Finding the pressure at which ZrTiSi2 (Pmm2) has the desired density

The question is at which pressure the density of ZrTiSi2 (Pmm2) reaches 5.46 g/cm³, within 0.02 g/cm³. I answered it with PBEsol calculations in VASP. Calculations can only be done at 0, 3, 6 and 9 GPa.

At 0 GPa, the first calculation gives 5.11 g/cm³. So far the value is too low. The next setting follows from the fact that pressure raises the density, which points to 6 GPa. Its result is 5.34 g/cm³. The straight line through the two most recent points crosses the target at about 9.1 GPa. Running at 9 GPa, the nearest option, gives 5.45 g/cm³. With this result inside the tolerance, the search is complete after three runs.